We searched among 8 crystals that contain indium for one with a formation energy of −2.41 eV/atom, within 0.05 eV/atom, calculating the formation energy with PBEsol in Quantum ESPRESSO 7.5 for one candidate at a time.

The table below gives the known mean atomic mass for every candidate.

| candidate | structure | mean atomic mass (u) |
|---|---|---|
| Al3GaIn2P6 | P31m | 47 |
| GaIn3P4 | R3m | 67 |
| Al2GaInO6 | P-3m1 | 33 |
| AlGa2InSb4 | Pm | 96 |
| In2AsP | F-43m | 84 |
| Ba2InSbS5 | Cmc2_1 | 75 |
| Ga2In2Sb3P | Amm2 | 96 |
| YIn3 | Cu3Au type | 108 |

For crystals that contain indium, a higher mean atomic mass has mostly been found alongside a higher formation energy in earlier results, which informed the order in which candidates were examined. The search started with AlGa2InSb4, whose formation energy comes out as −0.10 eV/atom. As the value lies above the target, the search continued with Al2GaInO6, which has a lower mean atomic mass of 33 u and gives −2.39 eV/atom. The crystal thus meets the target of −2.41 eV/atom within the tolerance and is the one the search was aimed at.